Using r2SCAN in VASP, we calculate the density of 15 crystals that contain iron one after the other until one of them comes within 0.10 g/cm³ of 7.74 g/cm³.

For every candidate we already know the mean atomic mass, as listed below.

| candidate | structure | mean atomic mass (u) |
|---|---|---|
| ZrTiFe2Pb2Bi2O12 | C2 | 63.8 |
| Mn4Fe8CoNi3 | I4mm | 56.3 |
| TiInFeCo | F-43m | 69.4 |
| FePdSi4 | R-3m | 45.8 |
| FeCoNi2 | P4/mmm | 58.0 |
| FeF3 | ReO3 type | 28.2 |
| ZnAlFe2Co4 | P4/nmm | 55.0 |
| Fe3Co2Ni | P-3m1 | 57.3 |
| BaTiFe2O6 | R3 | 39.3 |
| Fe3Pt | Cu3Au type | 90.7 |
| Zn2FeSi | Heusler | 53.7 |
| TaFeO4 | P2_1/c | 50.1 |
| BaFe2SnO6 | P4/mmm | 46.4 |
| Sr2ZrFeO6 | Fm-3m | 41.8 |
| La2AlFeSe6 | Fm-3m | 83.4 |

In crystals that contain iron, as earlier results show, the density is mostly higher when the mean atomic mass is higher. This served as our guide in the search. The first candidate is Fe3Pt, and its density comes out as 11.48 g/cm³. Too high, so we move to a lower mean atomic mass. The candidate Fe3Co2Ni has 57.3 u and gives 8.34 g/cm³. A linear estimate from the last two results gives a mean atomic mass of about 50.9 u. The closest remaining candidate is TaFeO4, at 50.1 u. It gives 7.43 g/cm³. The next candidate is chosen with a straight line through the last two results, which meets the target at a mean atomic mass of about 52.6 u. This is closest to Zn2FeSi (53.7 u), which gives 6.59 g/cm³. With Zn2FeSi the value went the wrong way, contrary to the rule of thumb. This shows that the mean atomic mass alone does not decide the result, and the search goes on. Since the value is too low, the next choice is Mn4Fe8CoNi3, with a higher mean atomic mass of 56.3 u. Its result is 7.79 g/cm³. This crystal therefore meets the requirement, which completes the search after five runs.